## Setting the density of WMoSe2S2 (P3m1) by adjusting the biaxial strain in the (0001) plane

At what biaxial strain in the (0001) plane does WMoSe2S2 (P3m1) reach a density of 7.20 g/cm³, to within 0.01 g/cm³? Calculations with PET-MAD-S 1.6+D3(BJ) in UPET answer this. The runs are restricted to -0.75, 0, +0.75 and +1.5 %. No other settings can be used.

The search begins with a run at +0.75 %, giving 7.11 g/cm³.
So far the result is too low, and we know that stretching a crystal usually lowers its density. That points to 0 % as the next setting. It gives 7.20 g/cm³.
That meets the target: at 0 %, the value is 7.20 g/cm³, close enough to 7.20 g/cm³, after two runs in all.